### Screening crystals of three elements for a given elastic constant C44

Target: an elastic constant C44 of 120 GPa, within 4 GPa. Candidates: 11 crystals of three elements. Each is calculated in turn with SevenNet-l3i5 in SevenNet. Earlier calculations give the volume per atom of each candidate:

```
candidate              volume per atom (Å³)
LiBSe2 (P3m1)                        18.198
MnCrAs2 (P-3m1)                      16.328
CaZnO2 (R3m)                         15.131
BaMgGe (half-Heusler)                33.083
ZrSi4C5 (I-4)                        11.344
Sn2SeS3 (R-3m)                       25.434
CdPbTe2 (P3m1)                       41.956
CoRu3Si8 (Pm-3m)                     14.725
TaCrC2 (R-3m)                         9.888
Cr3NiAs4 (P-3m1)                     15.821
NiRuSi2 (P4/mmm)                     12.072
```

For crystals of three elements, earlier results indicate that the elastic constant C44 is mostly lower where the volume per atom is larger. The search uses this to decide which candidate to try.

Starting with BaMgGe gives an elastic constant C44 of 7 GPa. The result is below the target. ZrSi4C5 has a smaller volume per atom (11.344 Å³) and is tried next. It gives 119 GPa. That matches 120 GPa. Search done after two runs.